A chosen shear modulus sought among crystals of space group P-6m2

A crystal with a shear modulus of 122 GPa, within 7 GPa, was sought among 15 crystals of space group P-6m2. The shear modulus was calculated for one candidate after another with PBE in CP2K. The table below gives the volume per atom for each candidate, as obtained in earlier calculations.

```
candidate   volume per atom (Å³)
NbMoN2                    10.561
WP2                       16.688
BaCaZn2Ge2                25.687
WN2                        9.594
SrCaO2                    15.961
CaZnO2                    14.392
BaSrZn2Ge2                27.238
PtRu5                     14.121
Tl3I2Br                   43.310
SiGe3                     22.983
Ni2SeS                    14.566
LuGaIn2O6                 13.378
Ge3Pb                     28.610
SrScGeH                   21.458
TaNbP2                    15.982
```

For crystals of space group P-6m2, a larger volume per atom has been found in earlier results to go mostly with a lower shear modulus. The choice was guided by this.

For SrScGeH, the first candidate, the shear modulus came out as 27 GPa. Too low a result was obtained, and the next candidate, WN2, was picked for its smaller volume per atom of 9.594 Å³. Its result is 233 GPa. A linear estimate from the last two results places the target at a volume per atom of about 15.987 Å³. The nearest remaining candidate is TaNbP2, at 15.982 Å³, which gave 121 GPa. This agrees with the target of 122 GPa within the tolerance, and the search was concluded with this crystal. In total, three runs were made.